# Finding a crystal with a chosen mean nearest-neighbour distance among crystals of space group P-4m2

Among 10 crystals of space group P-4m2, we look for a mean nearest-neighbour distance of 1.9456 Å, within 0.0200 Å. The mean nearest-neighbour distance of each candidate is calculated in turn, with PET-OMat-S in UPET 0.3.1. For every candidate we already know the mean atomic mass, as the following table shows.

| candidate | mean atomic mass (u) |
|---|---|
| La2CuRuSb4 | 116.18 |
| Na2CoNiAs2 | 52.24 |
| TiCo8Mo3 | 67.27 |
| Ce2FeRuSi2 | 82.22 |
| Ce4MnFe3Si4 | 74.61 |
| In2Co3Ni3C2 | 60.65 |
| Ti2Pt2SiGe | 97.77 |
| Si7Ge | 33.65 |
| ScZnAlC2 | 32.27 |
| Li12CrMoN8 | 15.60 |

Among crystals of space group P-4m2, a higher mean atomic mass has mostly gone with a larger mean nearest-neighbour distance in earlier results. This tells us where to look first.

1. The first candidate is La2CuRuSb4, and its mean nearest-neighbour distance comes out as 2.9461 Å.
2. Since we are above the target, we move to a lower mean atomic mass. The candidate is Li12CrMoN8 (15.60 u), and it gives 1.9440 Å.

So this crystal fits the target within the tolerance, and we stop here.